**Cd2TeSe (R3m): adjusting share of Te replaced by S to reach a required density**

We seek the share of Te replaced by S for which the calculated density of Cd2TeSe (R3m) equals 5.279 g/cm³ within 0.020 g/cm³. All runs use PET-OMAD-S in UPET 0.3.1. Runs can be carried out at 0, 25, 50, 75 and 100 %, and at no other setting.

Starting at 50 %, the calculation gives 5.555 g/cm³.

With the value above the target and no trend yet known, the next run is at 25 %. It yields 5.661 g/cm³.

The last step went the wrong way. The next run is therefore on the other side, at 100 %, and gives 5.284 g/cm³.

This meets the target of 5.279 g/cm³ within the tolerance. The search is complete.